The aim is to find the pressure at which La3Ni2O7 (I4/mmm) has a volume per atom of 11.70 Å³, within 0.02 Å³. Each run is a PBEsol calculation in the unnamed code. Runs can only be done at 0, 0.3, 0.7, 1.5, 3, 5 and 7.5 GPa.

The first setting is 0 GPa, and it gives 11.99 Å³. So far the result is too high. It is known that pressure lowers the volume per atom. This points to 0.7 GPa as the next setting, which gives 11.94 Å³.

A straight line through the last two points crosses the target at about 4.06 GPa. Of the available settings, 5 GPa is nearest. It gives 11.69 Å³. This result is close enough to the target, so no further run is needed.